Which biaxial strain in the (001) plane gives Li2FeTe2 (P-4m2) the volume per atom I want

This page records a search for the biaxial strain in the (001) plane that brings the volume per atom of Li2FeTe2 (P-4m2) to 25.92 Å³ (tolerance 0.03 Å³), using PBE in GPAW. Runs are possible at -1, -0.5, 0, +0.5 and +1 % and at no other settings.

I started at 0 %, which gives 25.80 Å³.

The result so far is too low. Since stretching a crystal usually gives it more volume, I moved to +1 %, which gives 26.07 Å³.

Drawing a straight line through the last two results puts the target near +0.44 %. So next is +0.5 %, giving 25.94 Å³.

This meets the target of 25.92 Å³ within the tolerance, and I stopped after three runs.